Among 17 crystals of four elements, we look for a band gap of 0.83 eV within 0.07 eV. Candidates are run one after another with HSE06@PBE in GPAW. All crystal structures used here come from an earlier relaxation with rev-vdW-DF2. Each candidate's mean atomic mass is known beforehand and given below.

```
candidate            mean atomic mass (u)
SiSnSe2F2 (Pmn2_1)                   57.1
AgBiSCl2 (Cmcm)                      84.0
TaSn2BiO6 (Pmm2)                     72.3
Ge7SnTe3Se5 (Pm)                     87.8
CdSnSeS (R3m)                        85.5
WMo3Te2S6 (Pm)                       76.6
GaAsP2S6 (P2_1)                      39.9
Mg2CdSnO4 (Pm)                       43.0
WMoTe3S (Pm)                        115.8
AlB3P2N2 (Cm)                        18.7
Ge2Sb4Te5Se3 (Cm)                   107.7
Sn2SbS2Cl3 (Cmc2_1)                  66.2
WMoTe2Se2 (Cm)                      115.5
GeSnTeSe (R3m)                       99.5
GaB3AsN3 (Cm)                        27.4
Sn4AsClF4 (Cm)                       66.1
ZrPtSe2S2 (P3m1)                     84.7
```

For crystals of four elements, earlier results mostly pair a higher mean atomic mass with a smaller band gap. Candidates are picked with this in mind.

We start with ZrPtSe2S2, which gives 1.03 eV. The value lies above the target. Next is GeSnTeSe, whose mean atomic mass of 99.5 u is higher, and it gives 0.49 eV. A straight line through the last two results puts the target at a mean atomic mass of about 90.2 u. Of the candidates left, Ge7SnTe3Se5 comes nearest with 87.8 u, and it gives 0.80 eV. With this result, the crystal that was looked for is found after three runs.